**Screening of films that contain scandium for a wanted minimum direct gap**

A minimum direct gap of 1.303 eV, to within 0.080 eV, is the aim of a search among 11 films that contain scandium. Candidates are calculated one at a time with PBEsol in the unnamed plane-wave code.

The table below lists the mean nearest-neighbour distance of the candidates as known from earlier calculations.

| candidate | crystal structure | film | mean nearest-neighbour distance (Å) |
|---|---|---|---|
| Sc5Al5In10As4N16(010) | – | 8 Å, As at the surface | 2.0310 |
| Y2ScGaN4(11-20) | R3m | 6.6 Å | 2.0761 |
| ScGaCu2O4(11-20) | P-3m1 | 7.7 Å | 1.8640 |
| Sc2Si2O7(110) | C2/m | 10.1 Å | 1.7093 |
| Sc6TeO12(10-11) | R-3 | 11.8 Å | 1.9577 |
| ScInSe2(11-20) | R3m | 5.7 Å | 2.6261 |
| Sc2GaInN4(010) | P2_1/m | 6.3 Å | 2.0086 |
| Sc2GeTe3Se(010) | Imm2 | 5.8 Å | 2.6933 |
| ScTaO4(100) | Cmmm | 6.7 Å | 1.8859 |
| Sc4AlInN6(010) | C2/m | 9.4 Å | 2.0640 |
| ScGaN2(10-10) | R-3m | 3.6 Å | 1.9726 |

For films that contain scandium, a larger mean nearest-neighbour distance has mostly been found together with a smaller minimum direct gap. The next candidate is chosen on this basis.

A minimum direct gap of 0.928 eV is obtained for the first candidate, Sc2GeTe3Se(010). The result falls short of the target, and a candidate with a smaller mean nearest-neighbour distance is therefore chosen, namely ScInSe2(11-20) (2.6261 Å). It yields 0.862 eV. For ScInSe2(11-20), the value departs from the target against expectation. Evidently more than the mean nearest-neighbour distance matters, and further candidates are calculated. As the value is too low, Y2ScGaN4(11-20) is calculated next, its mean nearest-neighbour distance being smaller at 2.0761 Å. The result is 1.333 eV. The target is met by this crystal, so no further candidates are examined.